**The ionisation energy of films that contain gallium: a search for a wanted value**

We now ask which of 12 films that contain gallium has an ionisation energy of 3.974 eV, within 0.080 eV. The ionisation energy is calculated with SCAN in VASP, one candidate at a time. All structures had first been relaxed with PBEsol, and the calculations were then done on those structures.

From earlier calculations, the band gap of each candidate is already known. The values are listed below.

| candidate | crystal structure | film | band gap (eV) |
|---|---|---|---|
| AlGaInSb3(11-20) | P3m1 | 8.9 Å | 0.813 |
| LaGaO3(100) | – | 8 Å, O at the surface | 3.146 |
| GaInAs2(11-20) | R3m | 8.3 Å | 1.248 |
| ScAlGaN3(110) | I4mm | 8.6 Å | 1.908 |
| AlGa2In2As5(010) | Cm | 8.2 Å | 1.349 |
| Ga3Sb2As(100) | I-4m2 | 4.2 Å | 0.840 |
| Sc2AlGaN4(110) | P4/mmm | 6.5 Å | 0.602 |
| AlGaIn2N4(11-20) | R3m | 5.0 Å | 0.751 |
| La3Ga3Se2O7(100) | – | 8 Å, Se at the surface | 1.481 |
| GaAlN2(11-20) | P3m1 | 9.4 Å | 2.704 |
| Ga5In3Sb2N10(11-20) | – | 8 Å, Sb at the surface | 1.577 |
| GaInO3(100) | C2/m | 19.0 Å | 2.323 |

To choose among the candidates, we use a trend seen in earlier results for films that contain gallium: those with a larger band gap mostly show a higher ionisation energy. Our starting candidate is AlGaInSb3(11-20). Its ionisation energy turns out to be 4.808 eV. Since the value is too high, the next candidate should have a smaller band gap. We take Sc2AlGaN4(110), with 0.602 eV, which gives 3.946 eV. The result lies within the tolerance, which makes this the crystal sought. No further candidates need to be checked.